We calculate the density of TlBiS2 (R-3m) with PET-OMat-S in UPET at several values of the biaxial strain in the (0001) plane until it equals 7.20 g/cm³ within 0.01 g/cm³. The calculations can be run at -0.75, 0, +0.75 and +1.5 % and at no other setting.

First, at 0 %, the result is 7.15 g/cm³.

So far the value is too low, and stretching a crystal usually lowers its density. This points to -0.75 %, giving 7.20 g/cm³. The result is close enough to 7.20 g/cm³, so the search is complete after two runs.